Among 11 crystals of space group P2 that contain oxygen, I searched for one with a minimum direct gap of 1.015 eV, within 0.100 eV. The calculations used PBEsol in Quantum ESPRESSO, one candidate per run.

Each candidate's formation energy is known from earlier calculations, as follows:

```
candidate   formation energy (eV/atom)
Ti3GeO8                        -2.7769
ZrSn3O8                        -2.1649
ScCuW2O8                       -2.2687
Y2TaNbO8                       -3.3163
SiGeO4                         -2.2588
YScTa2O8                       -3.2975
SiGeSnPbO8                     -1.6710
ZrSiGePbO8                     -2.0925
Cd2WMoO8                       -1.8407
Si3GeO8                        -2.4794
LaYTaNbO8                      -3.2821
```

For crystals of space group P2 that contain oxygen, earlier results link the two properties in opposite directions. Those with a higher formation energy mostly have a smaller minimum direct gap. I picked candidates on that basis.

Ti3GeO8 came first. Its minimum direct gap is 2.505 eV.

That is too high. So the next candidate has a higher formation energy: ZrSiGePbO8, at -2.0925 eV/atom. It gives 1.623 eV.

Too high, so I picked Cd2WMoO8, whose formation energy is higher at -1.8407 eV/atom. Its result is 2.557 eV.

Cd2WMoO8 took the result further from the target. That shows the formation energy is only a rough guide. Since the result exceeds the target, the next choice is SiGeSnPbO8, whose formation energy of -1.6710 eV/atom is higher. It yields 0.962 eV.

That settles it, after four runs in total.